The task was to determine the share of N replaced by P that brings the Young's modulus of AlN (wurtzite) to 295.41 GPa within 9.00 GPa. I used PBEsol in VASP for this. As it stands, we can compute results at 0, 16.7, 66.7, 83.3 and 100 % and at no other settings.

The first run, at 16.7 %, gave 243.49 GPa.

Since the value was too low and the direction was not yet known, I made a second run at 66.7 %, obtaining 145.79 GPa.

That moved away from the target, so I turned to 0 %, on the other side, which gave 300.13 GPa.

As this is within the tolerance, no further runs were needed. The search took three runs in total.

If one interpolates between the runs, a value of exactly 295.41 GPa corresponds to about 1.4 %.

I have collected all of these runs in the following table, in chronological order.

```json
[
  {"share replaced (%)": 16.7, "Young's modulus (GPa)": 243.49},
  {"share replaced (%)": 66.7, "Young's modulus (GPa)": 145.79},
  {"share replaced (%)": 0, "Young's modulus (GPa)": 300.13}
]
```